Among 12 crystals that contain manganese, which has a volume per atom of 13.1 Å³? We accept a deviation of 0.2 Å³. The volume per atom comes from PBE+U calculations in VASP 6.6.1, one candidate at a time. We already have the mean atomic mass for all candidates. The table lists it.

```
candidate     structure  mean atomic mass (u)
NaMn2BiO4        P4/nmm                  50.7
Gd2Mn9Cr3As7        P-6                  70.9
Ca7MnIr2O12         R32                  41.5
La2MnCoO6        P2_1/c                  48.8
Cs6Mn2O5       P4_2/mnm                  75.9
BaTb2Mn2O7         C2/m                  56.4
MnCoF4            P-4m2                  31.6
Sr3Mn2O5F2       I4/mmm                  40.9
Na2MnB2O6           R-3                  19.9
NaLi3Mn2F12         P-3                  21.2
RbMn4F13            I-4                  30.7
Rb4MnCo3F12        Cmmm                  40.1
```

Earlier results on crystals that contain manganese show mean atomic mass and volume per atom rising together in most cases. So a higher mean atomic mass points to a larger volume per atom.

We start with Gd2Mn9Cr3As7, which gives 14.9 Å³. That is too high. So we take a crystal with a lower mean atomic mass: BaTb2Mn2O7, at 56.4 u. It gives 13.1 Å³. This crystal fits. No further candidate is needed.